Calculations with PBEsol in VASP are used to find a suitable share of Ba replaced by Pb for BaSe (rock salt). The target is a bulk modulus of 48.66 GPa. The tolerance is 0.70 GPa. The available settings are limited to 0, 25, 50, 75 and 100 %.

At 50 %, the first run gives 45.22 GPa. The value is too low. One run is not enough to know which way to go. A second run at 0 % provides this. It gives 40.35 GPa. The linear estimate through the two latest points is 85 %. Rounded to an available setting, this is 75 %. The calculation there gives 49.03 GPa. The target of 48.66 GPa is reached within the tolerance. The search stops after three runs.